We want the thickness of a film with (001) faces at which the mean nearest-neighbour distance of In (I4/mmm) reaches 3.1978 Å, within 0.0040 Å, and we find it with CHGNet 0.3.0 calculations in the chgnet package. The settings we can actually compute are 4.6, 9.1, 13.7 and 18.3 Å, and that is the full list.

The first run, at 4.6 Å, gives 3.1478 Å. Starting at an end of the range, we get a value that is too low. That leaves one direction to search in. 13.7 Å comes next and gives 3.1981 Å. This one lands close enough to 3.1978 Å, inside the tolerance, and the search ends.